We go through 12 crystals of three elements one at a time, computing the elastic constant C44 with SevenNet-0 in SevenNet 0.13.0, until one lands within 6 GPa of 167 GPa. For each candidate, the mean nearest-neighbour distance is already known from earlier calculations. The table collects these values.

| candidate | structure | mean nearest-neighbour distance (Å) |
|---|---|---|
| RbCdF3 | cubic perovskite | 2.44 |
| MnAl2Ir | P4/mmm | 2.60 |
| Ce2TeS2 | P-3m1 | 2.90 |
| La3AlO6 | R-3 | 2.12 |
| Al5AsP4 | I-4m2 | 2.39 |
| Ca4As2S | P3m1 | 2.78 |
| SnPb2Se3 | P-3m1 | 3.08 |
| Hf2GeO6 | P-3m1 | 2.09 |
| LiLa3In4 | I4mm | 3.20 |
| YbPbTe2 | R-3m | 3.21 |
| Hf3WC4 | R-3m | 2.27 |
| TaNbC2 | P-6 | 2.14 |

For crystals of three elements, earlier results link a larger mean nearest-neighbour distance to a lower elastic constant C44 in most cases. That guides which candidate comes next.

Starting candidate Al5AsP4. Result: 41 GPa.

Below target, so a smaller mean nearest-neighbour distance is next: Hf2GeO6 (2.09 Å) gives 169 GPa.

This is the crystal we want, and the search ends.